### Finding a target mean nearest-neighbour distance among crystals that contain sulfur

I looked for a crystal with a mean nearest-neighbour distance of 2.22 Å, within 0.04 Å, among 15 crystals that contain sulfur, working through them one at a time with r2SCAN+rVV10 in the unnamed plane-wave code.

The table below lists the mean atomic mass of each candidate, which was already known.

| candidate | structure | mean atomic mass (u) |
|---|---|---|
| C4S3Cl4 | P-1 | 26 |
| Al2Bi2Te3S3 | Pm | 95 |
| Ti2CS2 | I4/mmm | 34 |
| Zn3Hg3TeSe3S2 | P31m | 102 |
| GeS | rock salt | 52 |
| MoSnSe2S2 | P3m1 | 73 |
| W2S3O3 | Cmm2 | 64 |
| GeSeS | P3m1 | 61 |
| CrAlCdS4 | Imma | 46 |
| MgCdS2 | P3m1 | 50 |
| SnPbSeS | Pmc2_1 | 109 |
| Ca2Ti2SO5 | Amm2 | 29 |
| HgPbS2 | I4/mcm | 118 |
| ZnSO4 | F-43m | 27 |
| NaY2CuS4 | Cmcm | 49 |

The choice was guided by earlier results for crystals that contain sulfur, where those with a higher mean atomic mass mostly also have a larger mean nearest-neighbour distance.

I started with Ca2Ti2SO5, whose mean nearest-neighbour distance came out at 1.99 Å. To bring the value up, the next candidate needed a higher mean atomic mass, so I took NaY2CuS4 (49 u), which gave 2.55 Å. From a straight line through the last two results I estimated a mean atomic mass of about 37 u, and Ti2CS2, at 34 u, was the closest one still untried. Its result was 2.23 Å. That matches 2.22 Å, so this crystal is the one the search was after.